Dependence of the mean nearest-neighbour distance of ScRu (CsCl type) on biaxial strain in the (001) plane

At which biaxial strain in the (001) plane does ScRu (CsCl type) attain a mean nearest-neighbour distance of 2.7805 Å, to within 0.0020 Å? This was determined from PBE calculations performed with SIESTA 5.4.2. Calculations are available only at the following settings: -1.5, -0.75, 0, +0.75 and +1.5 %.

The first setting, 0 %, gives a value of 2.7842 Å. It is known that stretching a crystal usually moves its atoms apart. As the value so far was too high, the search moved to −0.75 %, where the result was 2.7753 Å. Although the target of 2.7805 Å is bracketed by the results at the adjacent settings −0.75 % and 0 %, neither result lies within the tolerance. Of the two, 0 % comes closest, giving 2.7842 Å. Interpolating linearly between them places the target near −0.31 %.